This search looked among 10 crystals that contain oxygen for one with a minimum direct gap of 0.9 eV, within 0.1 eV, calculating one candidate after another with LDA in VASP 6.6.1. The table below lists the formation energy of each candidate, taken from earlier calculations.

| candidate | structure | formation energy (eV/atom) |
|---|---|---|
| TaPb2BiO6 | R-3 | -2.095 |
| Ba2Si2SnO8 | P4bm | -2.977 |
| Li3Hg2SbO6 | C2/m | -1.561 |
| SrCaZr4Sn2O12 | I4/mmm | -3.159 |
| BaSrHf2O6 | P4/mmm | -3.783 |
| MgZn2O3 | Imm2 | -2.140 |
| SrTiO3 | P4mm | -3.586 |
| TaNbO5 | I4mm | -2.931 |
| SrTiO3 | cubic perovskite | -3.586 |
| Mg6ZnCdO8 | Cmmm | -2.669 |

Earlier results for crystals that contain oxygen showed that those with a higher formation energy mostly had a smaller minimum direct gap. This guided the choice of candidates.

For TaNbO5, the first candidate, the minimum direct gap came out as 1.2 eV. Since the value exceeded the target, MgZn2O3, with its higher formation energy of -2.140 eV/atom, was taken next, giving 1.5 eV. With MgZn2O3, the result moved away from the target despite its formation energy. The rule of thumb did not hold here, and the search went on. Since the value exceeded the target, Li3Hg2SbO6, with its higher formation energy of -1.561 eV/atom, was taken next, giving 1.0 eV. This crystal met the target within the tolerance, so the search ended here.